To find the share of Ge replaced by Si at which GeO2 (rutile) has a volume per atom of 9.048 Å³ (within 0.080 Å³), I did a series of PET-OMAD-S runs with UPET. We can run at 0, 25, 50, 75 and 100 %, but not at anything in between or beyond those.

To begin with I did a run at 75 % and got 8.244 Å³. This falls short of the target. With only one point it is unclear in which direction to move, so the next run was at 50 %, which gave 8.629 Å³. Fitting a straight line to the last two runs points to about 23 %. The run at 25 %, as close to that as the settings allow, gave 9.017 Å³. That falls within the tolerance, so no further runs were needed.